For GeSn (zinc blende), the thickness of a hydrogen-capped film with (110) faces is sought at which the band gap equals 1.04 eV to within 0.05 eV. The runs were made in GPAW 26.7.0 with local orbitals with PBEsol. Only the settings 4.3, 6.5, 8.7 and 10.8 Å are available for the runs.

A first run was made at 10.8 Å, giving 0.54 eV. As the value from the first run, made at the edge of the available settings, was too low, only settings on one side are left to be considered. The run with 8.7 Å gives 0.77 eV. The next run was made further along, at 4.3 Å, because the last step had not gone far enough. It gave 1.61 eV. As the target is enclosed by the runs at 4.3 Å and 8.7 Å, the setting 6.5 Å between them was chosen. It gave 1.01 eV. This agrees with the target of 1.04 eV within the tolerance. The search is therefore completed, after four runs.